## Oxygen-doped crystals that contain nitrogen screened for a target substitution energy

The task is to find, among 15 oxygen-doped crystals that contain nitrogen, one whose substitution energy equals -1.075 eV within 0.100 eV. Calculations with PBE in the unnamed code are done one candidate at a time.

For each candidate, the change in volume per atom has already been calculated. We collect these values here.

```
candidate  crystal structure                                                               defect  change in volume (%)
ZrNbN2                 P-6m2                                            O-doped, cell of 36 atoms                   0.2
Y2ScAlN4                R-3m                                            O-doped, cell of 32 atoms                  -0.2
HfNb3C2N2              P-6m2                                            O-doped, cell of 32 atoms                   0.2
VRuN                   I-4m2                                            O-doped, cell of 30 atoms                   0.3
Si3N4                   P31c                                            O-doped, cell of 28 atoms                   1.4
Hf5C2N3                 R-3m                                            O-doped, cell of 30 atoms                   0.3
TaWN2                   Pmm2                                            O-doped, cell of 24 atoms                   0.4
Zr8CN7                  C2/m                                            O-doped, cell of 32 atoms                   0.1
AlGa2PN2                P3m1                                            O-doped, cell of 36 atoms                   1.3
Hf3Pb3N8                Imm2                                            O-doped, cell of 28 atoms                   1.1
AlN                 wurtzite                                            O-doped, cell of 48 atoms                   0.9
NbMo3C2N2               P3m1  O-doped, +1.2% biaxial strain in the (0001) plane, cell of 32 atoms                   0.2
Zr3CN                    R3c                                            O-doped, cell of 30 atoms                  -0.6
Hf3Ti2N5                C2/m                                            O-doped, cell of 30 atoms                   0.2
In2AsN                   R3m    O-doped, −2% biaxial strain in the (0001) plane, cell of 28 atoms                   0.2
```

For oxygen-doped crystals that contain nitrogen, earlier results indicate that the change in volume per atom and the substitution energy tend to rise together. This informs which candidate to try.

A first calculation, for O-doped In2AsN, gives a substitution energy of -2.373 eV.

This is too low. The next candidate should have a larger change in volume per atom. We take O-doped Hf3Pb3N8, with a change in volume per atom of 1.1 %. It gives -3.455 eV.

The result for O-doped Hf3Pb3N8 moved away from the target, against the rule of thumb. The change in volume per atom is not all that counts. The search continues. To bring the value up, I picked O-doped Si3N4, with a larger change in volume per atom (1.4 %), and got 0.766 eV.

On a linear estimate, the target corresponds to a change in volume per atom of about 1.3 %. The nearest remaining candidate is O-doped AlGa2PN2, with a change in volume per atom of 1.3 %. It yields -1.102 eV.

This crystal meets the requirement, and the search ends.